Target: a volume per atom of 21.624 Å³ for ZnPbNCl (P3m1), within 0.100 Å³, reached by adjusting the biaxial strain in the (0001) plane. Each run is a rev-vdW-DF2 calculation in Quantum ESPRESSO 7.5. The available settings are limited to -3, -1.5, 0, +1.5 and +3 %.

First, 0 % is tried, giving 22.739 Å³. So far the result is too high. It is known that stretching a crystal usually gives it more volume. The next setting was therefore −1.5 %, which gave 22.207 Å³. The last two runs, joined by a straight line, point to about −3.1 %. At −3 %, the nearest available, 21.662 Å³ is obtained. This result lies within the tolerance, so no further runs are needed. Total: three runs.